**A chosen lattice parameter b for Si5Ge3 (Cmm2), reached by varying the share of Si replaced by Ga**

At which share of Si replaced by Ga does the lattice parameter b of Si5Ge3 (Cmm2) reach 7.846 Å, within 0.002 Å? Calculations with MACE-MPA-0 in MACE 0.3.16 should answer this. Calculations can be done at 0, 2.5, 5 and 10 % and at no other setting.

We start at 10 % and get 7.873 Å.
Too high on the first run, at the edge of the range. Only one direction is left to search. With 2.5 %, the result is 7.847 Å.
Close enough to the target of 7.846 Å. The search ends after two runs.